This search seeks the strain along [001] under uniaxial stress for which GaP (zinc blende) has a mean nearest-neighbour distance of 2.3891 Å, with a tolerance of 0.0008 Å. Each run is a WC calculation performed in GPAW. Within this study, a crystal can be evaluated at 0, +1.5, +3 and +4.5 % only.

At 0 %, the initial calculation yields 2.3738 Å. So far the value is too low. It is known that stretching a crystal usually moves its atoms apart. The search therefore moves to +1.5 %, and the result is 2.3782 Å. Drawing a straight line through the two most recent points, one expects the target at roughly +5.2 %. The run at +4.5 %, the nearest available setting, gives 2.3890 Å. The result lies within the tolerance, so the search is concluded.